The goal is the biaxial strain in the (11-20) plane at which Al2AsP (R3m) has a volume per atom of 21.797 Å³, to within 0.040 Å³. Each run uses PBEsol in GPAW. Only 0, +0.75, +1.5 and +2.25 % are open to calculation.

The first run, at 0 %, gives 21.707 Å³. Current value: too low. Because stretching a crystal usually gives it more volume, we move to +1.5 %. Result: 22.159 Å³. The results at 0 % and +1.5 % bracket the target. Next is +0.75 %, which lies between them. It gives 21.930 Å³. The search ends without a match. The target, 21.797 Å³, lies between the results for 0 % and +0.75 %, and both miss the tolerance. Closest: 0 %, giving 21.707 Å³. Linear interpolation puts the target near +0.30 %.